**Tuning the minimum direct gap of K2TaNbO6 (P4/mmm) through the biaxial strain in the (001) plane**

At which biaxial strain in the (001) plane does the minimum direct gap of K2TaNbO6 (P4/mmm) come to 1.833 eV, within 0.007 eV? Calculations with PBE in CP2K 2026.2 answer this. Results are available for -1, 0, +1 and +2 %, and nowhere in between.

First, at 0 %: 1.851 eV. At this point the value is too high. To find out which way to go, a run at +1 % is added, and it gives 1.817 eV. Between 0 % and +1 %, two neighbouring settings, the results bracket 1.833 eV, but neither is within the tolerance. +1 % is the nearer of the pair and gives 1.817 eV. Drawing a straight line between the two results suggests that the target would be reached at about +0.5 %.